### Screening crystals that contain nitrogen for a target elastic constant C44

The question was which of 13 crystals that contain nitrogen had an elastic constant C44 of 125.5 GPa, within 7.0 GPa. The elastic constant C44 was calculated with PET-OMat-S in UPET 0.3.1, one candidate at a time.

Earlier calculations had already given the formation energy for every candidate. These values are collected below.

```
candidate	structure	formation energy (eV/atom)
LiFeN	P6_3mc	-0.3145
RbAgC2N2	R-3	-0.1012
ScAlGa2N4	P-4m2	-0.9852
Hf3Nb2N5	R-3m	-1.4631
HfCuN2	I4_1/amd	-0.7425
CuAgN	P6_3/mmc	0.7447
Ti2RuC2N	P-3m1	-0.6415
Si5PbN8	R-3m	-0.4054
Lu2Sc6CN	Fm-3m	-0.3477
ZnGeN2	R3m	-0.0726
Y2Sc4GaN7	R3m	-1.5866
Mn6Ga2CN	P4/mmm	-0.2622
Ta2VN3	P-6	-1.0657
```

Previous results had indicated that, among crystals that contain nitrogen, a higher formation energy usually meant a lower elastic constant C44, and candidates were chosen with this in view. A first calculation, for HfCuN2, gave an elastic constant C44 of 63.6 GPa. Since the result was too low, the search moved to Hf3Nb2N5, a crystal with a lower formation energy of −1.4631 eV/atom. Its value was 172.4 GPa. A straight line through the last two results put the target at a formation energy of about −1.1525 eV/atom. Of the candidates left, Ta2VN3 came nearest, at −1.0657 eV/atom, and it gave 149.9 GPa. This was too high, so a crystal with a higher formation energy was taken next: ScAlGa2N4, whose formation energy was −0.9852 eV/atom. It gave 83.6 GPa. After four runs, the search was brought to a close with no crystal found. The results gathered up to that point, read according to the guiding rule, placed the formation energy of the sought crystal between −1.0657 eV/atom and −0.9852 eV/atom. No remaining candidate had a value in that interval, and the closest result had been 149.9 GPa for Ta2VN3.